WMoP2I2 (P-6m2): finding the pressure that gives a target density

The question addressed by these PBE+D3(BJ) calculations in GPAW is at which pressure the density of WMoP2I2 (P-6m2) equals 8.48 g/cm³, within a tolerance of 0.02 g/cm³. Only the settings 0, 1, 2, 3 and 4 GPa were available for the runs.

The search begins at 4 GPa, with a result of 8.68 g/cm³.

At this point the result is too high. It is known that pressure raises the density. This points the search toward 3 GPa, where the value is 8.59 g/cm³.

From the last two runs, a linear estimate puts the target at about 1.8 GPa. The closest setting available is 2 GPa, and there the result is 8.49 g/cm³.

That value is close enough to the target of 8.48 g/cm³, and no further runs are needed.